# Controlling the density of BAs (wurtzite) through the biaxial strain in the (0001) plane

A search was made for the biaxial strain in the (0001) plane at which the density of BAs (wurtzite) equals 5.03 g/cm³ to within 0.02 g/cm³, using PBE as implemented in CP2K. Calculations are available only at -2.4, -1.2, 0, +1.2 and +2.4 %, so the search is confined to these settings.

Starting at 0 %, the calculation gives 5.08 g/cm³.

It is known that stretching a crystal usually lowers its density. As the result so far was too high, the search continued with +1.2 %, yielding 4.97 g/cm³. Although the target of 5.03 g/cm³ lies between the values obtained at the neighbouring settings 0 % and +1.2 %, neither value is within the tolerance, so the search found no setting. The nearest result, 5.08 g/cm³, belongs to 0 %, and interpolating along a straight line gives about +0.5 % as the point where the target would be reached.